Using WC in SIESTA 5.4.2, runs at several settings of the strain along [001] under uniaxial stress are made until the volume per atom of NiRuSiGe (P2_1) lies within 0.005 Å³ of 12.889 Å³. Calculations are available only at 0, +0.75, +1.5 and +2.25 %.

We start at +0.75 %, which gives 12.821 Å³. The value so far is too low. Since stretching a crystal usually gives it more volume, the next setting is +1.5 %, which gives 12.855 Å³.

A linear estimate from the last two runs places the target near +2.25 %. The closest setting that can be run is +2.25 %, and it gives 12.889 Å³. This run is within the tolerance, and the search concludes after three runs.

The following table collects every run described above, ordered as they were carried out.

| strain (%) | volume per atom (Å³) |
|---|---|
| 0.75 | 12.821 |
| 1.5 | 12.855 |
| 2.25 | 12.889 |